Among 11 crystals of space group Fm-3m, one was sought with a density of 4.9 g/cm³, within 0.6 g/cm³. The LDA calculations, run in VASP 6.6.1, took one candidate at a time.

For each candidate, the mean atomic mass was known beforehand:

```
candidate,mean atomic mass (u)
SiH8N2F6,10.48
Au3Pd,174.33
Fe3Ge,60.04
K3YF6,32.02
RbTl3,174.65
Pt3Ir,194.37
Li3Au,54.45
GaSb3,108.75
KBa3,112.77
La3Mg,110.26
GaSn3,106.46
```

For crystals of space group Fm-3m, earlier results suggested that a higher mean atomic mass usually meant a higher density, so the search followed that lead.

First came Au3Pd, and its density turned out to be 18.1 g/cm³. Too high, and the search moved to a lower mean atomic mass, choosing K3YF6 (32.02 u), which gave 2.9 g/cm³. Joining the last two results with a straight line suggested a mean atomic mass near 50.75 u. Li3Au, at 54.45 u, was the nearest remaining choice and gave 6.4 g/cm³. The search ended without a match. Judging by the results so far and the rule that had guided the search, the crystal we wanted should have had a mean atomic mass between 32.02 u and 54.45 u, yet none of the untried candidates fell in that range. The closest result, after three runs, was that of Li3Au, at 6.4 g/cm³.